CoSi (P2_13): finding the thickness of a film with (001) faces that gives a chosen mean nearest-neighbour distance

We seek the thickness of a film with (001) faces at which the mean nearest-neighbour distance of CoSi (P2_13) comes to 2.2868 Å, within 0.0005 Å. Each run is a calculation with PBEsol in Quantum ESPRESSO. Calculations can be run only at the settings 6.6, 8.8, 11 and 13.2 Å.

A first calculation at 6.6 Å gives 2.2802 Å. With the first run at the edge of the range and its value too low, one side of the range is closed. The next run is at 8.8 Å. Its value is 2.2865 Å. The result falls within the tolerance around the target. The search is complete after two runs.